For Na3AsSe4 (P-42_1c), the thickness of a film with (100) faces is varied until the band gap is within 0.03 eV of 0.81 eV. The runs use PBE in GPAW. Results can be obtained for 7.4, 11.1, 14.8 and 18.6 Å, and for no setting in between or beyond.

The search begins at 18.6 Å, which gives 0.71 eV. Starting from an extreme setting gave a value that is too low. That leaves settings on one side only, and the next run, with 14.8 Å, gives 0.79 eV. With this result the target of 0.81 eV is met within the tolerance, after two runs in total.